The pressure that brings ThB12 (Fm-3m) to the wanted maximum zone-centre phonon frequency without LO shift

I search for the pressure that gives ThB12 (Fm-3m) a maximum zone-centre phonon frequency without LO shift of 1018.2 cm⁻¹, within 2.0 cm⁻¹. The runs use PBEsol in the unnamed plane-wave code. I can run the calculations at 0, 2.5, 5 and 10 GPa and at no other settings.

Starting at 0 GPa, I get a value of 970.3 cm⁻¹. A value below the target came from the very first run, which used an extreme setting. Only the settings on the opposite side are left, and 2.5 GPa is tried next, giving 983.1 cm⁻¹. From the last two runs, a linear estimate gives about 9.4 GPa. The nearest available setting is 10 GPa, and there I get 1019.4 cm⁻¹. That is within the tolerance, and the search stops here.